Among 11 crystals of space group C2/m, the aim was to find one with a minimum optical phonon frequency of 52 cm⁻¹ within 2 cm⁻¹. The minimum optical phonon frequency was calculated for one candidate at a time with PBE in GPAW 26.7.0. Earlier calculations had given the volume per atom of every candidate. These values are collected in the following table.

| candidate | volume per atom (Å³) |
|---|---|
| Si3Ge2 | 21.74 |
| ZnSnO3 | 12.68 |
| Cs2BrCl | 47.17 |
| LiPSe2 | 21.81 |
| NaLaGa8 | 21.14 |
| TlBiSeS | 29.12 |
| TaNbGa6 | 16.12 |
| LiAg3Br4 | 24.21 |
| Ca4TeCI2 | 30.08 |
| LiAg3Cl4 | 20.99 |
| MgGeO3 | 10.91 |

Among crystals of space group C2/m, earlier results showed that the minimum optical phonon frequency was mostly lower where the volume per atom was larger, and candidates were chosen accordingly.

The initial candidate, Cs2BrCl, gave a minimum optical phonon frequency of 34 cm⁻¹.

The result was too low, so a crystal with a smaller volume per atom was chosen next: TlBiSeS, with a volume per atom of 29.12 Å³. It gave 34 cm⁻¹.

Since the value fell short of the target, the next candidate had a smaller volume per atom. This was LiPSe2 (21.81 Å³), which gave 51 cm⁻¹.

This value agreed with the target of 52 cm⁻¹ within the tolerance, and the crystal was taken as the one sought.